Search among crystals of space group R3 for a crystal with a given band gap

This search looked for a crystal among 9 crystals of space group R3 whose band gap was 1.7 eV to within 0.1 eV. Each candidate was calculated separately with PBEsol in SIESTA 5.4.2. Structural relaxation had been done earlier with PBE, and those structures were used as input.

Values of mean atomic mass, available in advance for all candidates, are listed here.

```
candidate       mean atomic mass (u)
YGa2BiO6                       53.33
ZnCdSn2O6                      51.12
AlGa4In3O12                    42.12
Co3RuSi3Ge                     54.34
Mg2Zn2Ge3SnO12                 35.40
ScAl2InO6                      30.97
ScAlGa2O6                      30.74
CaCdSn2O6                      48.59
MgZnGe2O6                      33.09
```

The choice was guided by earlier results for crystals of space group R3: in most of them, a higher mean atomic mass came with a smaller band gap.

The first calculation, for Mg2Zn2Ge3SnO12, gave 2.3 eV. The result was above the target, so the next candidate had a higher mean atomic mass. This was AlGa4In3O12 (42.12 u), which gave 1.8 eV. This crystal was within the tolerance of the target, and the search ended after two runs.